For ZrTa2NbSi4 (Pmmm), the question is which pressure brings the lattice parameter b to 4.6965 Å within 0.0060 Å. Calculations with PET-OMat-S in UPET were used to find out. The calculations were limited to the settings 0, 3, 6 and 9 GPa. Any answer therefore refers to one of these values rather than to a point in between.

Starting at 0 GPa gives a value of 4.7406 Å.

It is known that pressure usually shortens the lattice parameters. As the result up to this point was too high, this pointed towards 3 GPa, which gave 4.6944 Å. The result is within the tolerance of the target, so the search finished after two runs.